This search identifies, among 11 films with (0001) faces that contain oxygen, a crystal whose ionisation energy equals 8.51 eV within 0.20 eV, calculating one candidate at a time (PBE, CP2K). Earlier calculations give the mean nearest-neighbour distance of each candidate:

```
candidate        crystal structure                    film  mean nearest-neighbour distance (Å)
In2O3(0001)                   R-3c                   7.3 Å                                 2.10
ScAl2GaO6(0001)                  –  9 Å, Sc at the surface                                 1.89
GeO2(0001)                  P3_221                   5.7 Å                                 1.71
Ga2O3(0001)                   R-3c                   6.7 Å                                 1.89
CO2(0001)                   P3_121                   6.1 Å                                 1.33
Al2GaBiO6(0001)                  –  9 Å, Bi at the surface                                 1.91
AlGaO3(0001)                     –  9 Å, Ga at the surface                                 1.88
Al2O3(0001)                   R-3c                   6.5 Å                                 1.79
YAl2GaO6(0001)                   –   9 Å, Y at the surface                                 1.90
Rh2O3(0001)                   R-3c                   9.4 Å                                 2.00
La2O3(0001)                  P-3m1                  12.1 Å                                 2.45
```

For films with (0001) faces that contain oxygen, earlier results link a larger mean nearest-neighbour distance mostly to a lower ionisation energy. This guides the selection. ScAl2GaO6(0001) is tried first, with an ionisation energy of 3.78 eV. The value is too low. CO2(0001), with a smaller mean nearest-neighbour distance (1.33 Å), gives 9.29 eV. Too high. A larger mean nearest-neighbour distance is needed, so GeO2(0001) (mean nearest-neighbour distance 1.71 Å) is calculated, giving 8.25 eV. The search ends without a match. The results so far and the guiding rule place the wanted mean nearest-neighbour distance between 1.33 Å and 1.71 Å, but no untried candidate falls in this interval. The closest result is that of GeO2(0001), at 8.25 eV.